## What share of P replaced by As gives SnP (rock salt) the wanted lattice parameter a

Question: at which share of P replaced by As does the lattice parameter a of SnP (rock salt) reach 5.540 Å, within 0.010 Å? I answer it with PET-OMAD-S calculations in UPET. My calculations are restricted to 0, 25, 50, 75 and 100 %, so the answer has to come from those runs.

Starting point: 50 %, giving 5.616 Å.

Too high. With a single run I cannot tell the direction, so I make a second run at 75 %, which gives 5.663 Å.

The linear estimate from the last two runs is about 10 %. Nearest setting available: 0 %. Result: 5.511 Å.

Taking the last two points as a straight line puts the target at roughly 14 %, so I go to 25 %, the nearest setting. It gives 5.564 Å.

Search finished with no setting inside the tolerance. 0 % and 25 % sit next to each other and their results enclose 5.540 Å. The better of the two is 25 %, giving 5.564 Å. A straight line through both results crosses 5.540 Å at about 14 %.